You wanted to know what pressure brings the minimum optical phonon frequency of HfNbNi2 (P4/mmm) to 96.54 cm⁻¹, give or take 0.50 cm⁻¹. I ran PET-OMat-S calculations in UPET 0.3.1 to find out. The calculations can only be run at 0, 3, 6 and 9 GPa.

To begin with I did a run at 0 GPa and got 92.71 cm⁻¹. The first run used a setting at one end of the range, and its result was too low. That leaves only the settings on one side, so I tried 3 GPa next, which gave 96.35 cm⁻¹. That falls within the tolerance, so no further runs were needed.